This memo reports a search for the biaxial strain in the (0001) plane at which CaAlSiH (P3m1) has a volume per atom of 16.033 Å³, to within 0.030 Å³. All runs use revPBE+D3(BJ) in CP2K 2026.2. Runs are available only at -3, -2, -1 and 0 %.

The first run, at 0 %, gives 16.219 Å³.

At this stage the value is too high. Given that stretching a crystal usually gives it more volume, -1 % is the setting to try. It returns 16.025 Å³.

This lies within tolerance of the target of 16.033 Å³, and the search ends after two runs.